Among 11 crystals that contain nitrogen, we search for a density of states near the Fermi level of 0.418 states/eV per atom, with a tolerance of 0.010 states/eV per atom. The density of states near the Fermi level is calculated for one candidate after another, with BLYP in VASP. The structures used here come from an earlier relaxation with PBEsol. We already know the mean atomic mass for all candidates. The table shows these values.

```
candidate          mean atomic mass (u)
Nb4CN3 (Cmmm)                        53
NbN (wurtzite)                       53
Ta4CN3 (Cmmm)                        97
HfTiCrN3 (Imm2)                      53
Ti2AlN (P6_3/mmc)                    34
TaNb3N4 (Imm2)                       64
NbN (WC type)                        53
V4CN3 (Cmmm)                         32
TiN (rock salt)                      31
ZrWN2 (P-6m2)                        76
ZrTi2N2O (I4mm)                      38
```

I used a trend from earlier results for crystals that contain nitrogen. In these, a higher mean atomic mass mostly comes with a lower density of states near the Fermi level.

The first candidate is NbN (WC type). Its density of states near the Fermi level comes out as 0.122 states/eV per atom.

This is too low. So we pick a crystal with a lower mean atomic mass: TiN, with 31 u. It gives 0.425 states/eV per atom.

That matches the target of 0.418 states/eV per atom within the tolerance. The search ends with this crystal.